A mean nearest-neighbour distance of 2.5170 Å, within 0.0006 Å, was sought for Bi2SeO2 (I4/mmm) by varying the strain along [001] under uniaxial stress. All runs were performed with PBEsol in VASP. Calculations can be performed only at the following settings: 0, +1.5, +3 and +4.5 %.

The search was begun at 0 %, where 2.5043 Å was obtained. Because stretching a crystal usually moves its atoms apart, a value that is too low indicates on which side the next setting should lie. Accordingly, +1.5 % was tried, with a result of 2.5083 Å. By a linear estimate, the target is reached at about +4.8 %. The run at the nearest setting, +4.5 %, yielded 2.5169 Å. The target of 2.5170 Å was thus met within the tolerance, and no further runs were made.